To find a crystal with a Debye temperature of 549 K, within 8 K, among 8 crystals that contain germanium, the candidates are calculated successively with r2SCAN in the unnamed code.

The following table lists the candidates together with their known mean atomic mass.

```
candidate    structure  mean atomic mass (u)
Sc2SiGeO7           Cm                    28
Ti2InGe       P6_3/mmc                    71
Si3Ge             P2/m                    39
SiGe7            P-43m                    67
MnCd2Re5Ge4       Cmmm                   125
Ti4Ni3PtGe4      P-43m                    71
TiMoSi2Ge2        F222                    58
Si3Ge5           P-43m                    56
```

Previous results for crystals that contain germanium indicate that the Debye temperature is mostly lower where the mean atomic mass is higher. This relation informs the selection. SiGe7 is calculated first and gives 396 K. Since the value falls short of the target, the next candidate should have a lower mean atomic mass. The choice falls on Si3Ge (39 u), which gives 550 K. With this value, the crystal meets the target of 549 K and the search is complete after two runs.